Question: which of 12 crystals that contain lead reaches a mean nearest-neighbour distance of 2.991 Å, to within 0.050 Å? Candidates are run one after another with PET-OMAD-S+D3(BJ) in UPET. Here is the mean atomic mass of every candidate, known beforehand:

| candidate | structure | mean atomic mass (u) |
|---|---|---|
| SiGePbN4 | Pm | 51.99 |
| PbF4 | C2/c | 56.64 |
| SiSnPb2Cl12 | C2 | 61.66 |
| BaZr2PbO6 | Amm2 | 62.30 |
| BaTi2PbO6 | Amm2 | 53.63 |
| CsPbCl3 | cubic perovskite | 89.29 |
| BaSn2PbO6 | Amm2 | 67.79 |
| MgPbP2 | I-42d | 73.36 |
| PbBi4Te7 | P-3m1 | 161.36 |
| HfGePbO6 | P2 | 61.59 |
| PbZrO3 | P4mm | 69.28 |
| Si5PbC6 | Cm | 34.97 |

In earlier results for crystals that contain lead, the ones with a higher mean atomic mass have mostly had a larger mean nearest-neighbour distance too. We use this to pick the next candidate. First up is PbBi4Te7. Its mean nearest-neighbour distance comes out at 3.078 Å. Since that is too high, we pick CsPbCl3, whose mean atomic mass is lower at 89.29 u. Its result is 3.006 Å. That matches the target of 2.991 Å, so the search ends here.